### Locating the strain along [001] under uniaxial stress at which V7Ru (I4/mmm) reaches a set volume per atom

At which strain along [001] under uniaxial stress does the volume per atom of V7Ru (I4/mmm) reach 13.028 Å³, within 0.010 Å³? We answer this with r2SCAN calculations in the unnamed code. Runs are possible only at -4.5, -3, -1.5 and 0 %, so the answer is limited to these settings.

A first run at 0 % yields 13.162 Å³.

So far the result is too high. It is known that stretching a crystal usually gives it more volume. This points to -1.5 % as the next setting, which yields 13.094 Å³.

A straight line through the last two runs reaches the target at about -3.0 %. The nearest available setting is -3 %, which gives 13.027 Å³.

This is within the tolerance, so the search stops here.